We search for the share of Hg replaced by Pb that brings the lattice parameter a of HgSe (zinc blende) to 6.62 Å within 0.03 Å, using r2SCAN+rVV10+SOC in the unnamed plane-wave code. The available runs cover 0, 25, 75 and 100 % and no settings in between.

The first run, at 25 %, gives 6.29 Å. That lies below the target. One run cannot show which way to move, so the next run goes to 100 % and gives 6.80 Å. A straight line through the last two runs reaches the target at about 74 %. The nearest available setting is 75 %, which gives 6.63 Å. That meets the target of 6.62 Å within the tolerance, and the search stops.